This entry records a search for the pressure that brings the band gap of WMoTe4 (Cm) to 0.74 eV, with a tolerance of 0.01 eV. Each run uses G0W0@PBE in VASP. Structural relaxation was carried out separately, with PBE+D3(BJ), before these values were calculated. The settings open to calculation are limited to 0, 1, 2, 3 and 4 GPa.

A first run at 0 GPa yields 1.02 eV. With the first result too high at an end of the range, only one side of the settings was left to try. Setting 1 GPa came next and yielded 0.93 eV. On a linear estimate from the two latest runs, the target lies near 3.1 GPa. The nearest setting is 3 GPa, giving 0.80 eV. A straight line through the last two runs reaches the target at about 3.9 GPa. The nearest available setting is 4 GPa, which gives 0.74 eV. As this is within the tolerance around the target, the search ends.